The task is to find, among 14 crystals of space group R3m that contain nitrogen, a crystal with a minimum direct gap of 0.7 eV within 0.1 eV. We calculate one candidate after another with mBJ, using VASP. Before these calculations, we relax the crystal structures with PBE.

The table below lists the known mean atomic mass of each candidate.

```
candidate  mean atomic mass (u)
Al4GaN5                   24.77
YSc2InN4                  43.71
TiGe2N4                   35.59
InAlN2                    42.45
GaInN2                    53.14
Ge2SnN4                   45.71
YSc2GaN4                  38.07
YSc2AlN4                  32.73
ScAlGa2N4                 33.43
MgSiN2                    20.10
Ge2SiN4                   32.77
Sc2AlGaN4                 30.33
GaIn4N5                   59.90
Si2GeN4                   26.40
```

Earlier results for crystals of space group R3m that contain nitrogen show that those with a higher mean atomic mass mostly have a smaller minimum direct gap. I use this to guide the choice. We start with Ge2SiN4, whose minimum direct gap comes out at 3.2 eV. Since the last value is too high, the next candidate is GaIn4N5, with a higher mean atomic mass of 59.90 u. We obtain 0.7 eV. That is close enough to 0.7 eV, and the search ends with this crystal.